## Finding the pressure that gives Al3InAs4 (P-43m) a chosen minimum optical phonon frequency

Using the unnamed code with r2SCAN, we search for the pressure at which Al3InAs4 (P-43m) reaches a minimum optical phonon frequency of 67 cm⁻¹, within 1 cm⁻¹. Calculations are available only at the following settings: 0, 1.5, 3 and 6 GPa.

A first run at 0 GPa yields 76 cm⁻¹.

Since the first run already sat at one end of the range of settings and its value was too high, the remaining candidates all lie on one side of it. Of these, 3 GPa comes next, and it gives 71 cm⁻¹.

A straight line through the last two runs reaches the target at about 5.4 GPa. The nearest available setting is 6 GPa, which gives 65 cm⁻¹.

Since 3 GPa and 6 GPa are adjacent settings and their results bracket 67 cm⁻¹ without either being close enough, no setting satisfies the target. The best we can do is 6 GPa, which gives 65 cm⁻¹. A straight line through the two results crosses the target near 5.0 GPa.